Which pressure gives AlS (P6_3/mmc) a maximum zone-centre phonon frequency without LO shift of 481.98 cm⁻¹? The tolerance is 2.00 cm⁻¹. Runs with rVV10 in Quantum ESPRESSO settle this. The permitted settings are 0, 1.5, 3 and 6 GPa. Runs at other settings are not possible.

A first calculation at 0 GPa yields 478.22 cm⁻¹. The first setting tried was the outermost one available. The value it produced was too low. Only one direction is left open. The next run uses 1.5 GPa and returns 487.94 cm⁻¹. The settings 0 GPa and 1.5 GPa are neighbours among those available. The target of 481.98 cm⁻¹ lies between their results. Neither result is within the tolerance. The closer of the two is 0 GPa, with 478.22 cm⁻¹. A straight line between the two results reaches the target at about 0.6 GPa.